### Finding a match in maximum zone-centre phonon frequency without LO shift among crystals of space group Pm-3m

Among 10 crystals of space group Pm-3m, I looked for one with a maximum zone-centre phonon frequency without LO shift of 365.4 cm⁻¹, give or take 10.0 cm⁻¹. Each candidate was calculated separately with MACE-MPA-0 in MACE.

Earlier calculations give the following mean nearest-neighbour distance for the candidates:

```
candidate  mean nearest-neighbour distance (Å)
Ni3HgC                                    2.09
Ba3GeSe4                                  3.25
Ba3GeS4                                   3.14
Ba3GeO4                                   2.71
Ba3GeTe4                                  3.44
Pb3PN                                     2.69
Ti3InN                                    2.28
Lu3MgO                                    2.57
Ba4Se3O                                   3.24
LaB6                                      1.87
```

What helps here is that, in earlier results for crystals of space group Pm-3m, a larger mean nearest-neighbour distance has mostly come with a lower maximum zone-centre phonon frequency without LO shift. So the mean nearest-neighbour distance can guide which one to check.

First up: Ba3GeO4, with a maximum zone-centre phonon frequency without LO shift of 246.9 cm⁻¹.

Too low. Moving to a smaller mean nearest-neighbour distance, the next candidate is Lu3MgO (2.57 Å), which gives 279.9 cm⁻¹.

Going by a straight line through the last two results, the target sits at roughly 2.21 Å in mean nearest-neighbour distance. Next is Ti3InN (2.28 Å), the closest match left, at 367.4 cm⁻¹.

This one meets the target of 365.4 cm⁻¹, so the search ends here after three runs.